## Determination of the share of S replaced by Br that gives Zn2GaCuS4 (I-42m) a prescribed lattice parameter a

For Zn2GaCuS4 (I-42m), the share of S replaced by Br is sought at which the lattice parameter a equals 5.4591 Å, within 0.0070 Å. Calculations with PBEsol, carried out in VASP, provide the answer. Only the settings 0, 6.25, 12.5 and 25 % are accessible to calculation.

At 0 %, the starting point, the result is 5.3238 Å.

The search began at a setting at the edge of the range, where the value proved too low. This leaves settings on a single side, of which 6.25 % comes next. Its result is 5.3569 Å.

A straight line through the last two runs reaches the target at about 25.5 %. The nearest available setting is 25 %, which gives 5.4613 Å.

It agrees with the target of 5.4591 Å within the tolerance, which concludes the search.